Cs2LiInCl6 (R-3m): the biaxial strain in the (0001) plane is sought at which the strain normal to the plane equals 0.85 % within 0.08 %. Runs use PBEsol in VASP. The available settings are limited to -1.6, -0.8, +0.8 and +1.6 %.

Run 1 at +1.6 % yields -0.79 %. The last result was too low. Given that a crystal that is stretched in a plane usually gets thinner across it, -0.8 % is chosen next. It yields 0.40 %.

By a linear estimate the target lies at about -1.71 %. The next run is at the nearest available setting, -1.6 %: 0.83 %. This meets the target. Result: -1.6 %, 0.83 %, after three runs.